Choice of pressure for a set density of states near the Fermi level of Cu2Ag2PF (P4mm)

Which pressure gives Cu2Ag2PF (P4mm) a density of states near the Fermi level of 0.235 states/eV per atom? The tolerance is 0.004 states/eV per atom. Runs with LDA in the unnamed plane-wave code settle this. Only the settings 0, 5, 10, 15 and 20 GPa are available for runs.

The search starts at 15 GPa. The value there is 0.249 states/eV per atom.
The target is lower. With one run only, the way to go is unclear. The next run is at 5 GPa. It gives 0.221 states/eV per atom.
A straight line through the two latest points reaches the target at roughly 10.0 GPa. The setting 10 GPa comes closest. The run there gives 0.238 states/eV per atom.
This is close enough to the target. No further runs are needed.